This search covers 12 crystals of space group Pmm2. The target is a Young's modulus of 303.80 GPa, within 10.00 GPa, and each candidate gets its own PET-OMAD-S run in UPET.

We already have the formation energy of every candidate from earlier calculations. The table shows them.

\begin{tabular}{lr}
\hline
candidate & formation energy (eV/atom) \\
\hline
Nb2AsP & -0.91 \\
Au6GeSn & -0.02 \\
Si2Ge3Sn3 & 0.09 \\
Cu6SiSn & -0.05 \\
Al8CuRuMo2 & -0.11 \\
Cd3AsP & 0.04 \\
In4SbAs2P & -0.15 \\
CdAg5Pb2 & 0.05 \\
Ta3NbSi4 & -0.38 \\
TiTa2NbSi4 & -0.44 \\
GaIn3Sb3N & 0.11 \\
TaNbN2 & -1.36 \\
\hline
\end{tabular}

For crystals of space group Pmm2, those with a higher formation energy mostly have a lower Young's modulus. We use this to choose the next candidate.

We calculate Si2Ge3Sn3 first and get 68.96 GPa.

Too low. Next is Nb2AsP, whose formation energy is lower, at -0.91 eV/atom. The result is 215.39 GPa.

That falls short. A lower formation energy should help, so we take TaNbN2 with -1.36 eV/atom. It yields 486.68 GPa.

Summary: no hit. Expected formation energy: between -1.36 eV/atom and -0.91 eV/atom, based on the results and the search rule. Untried candidates in that range: none. Closest result: Nb2AsP, with 215.39 GPa.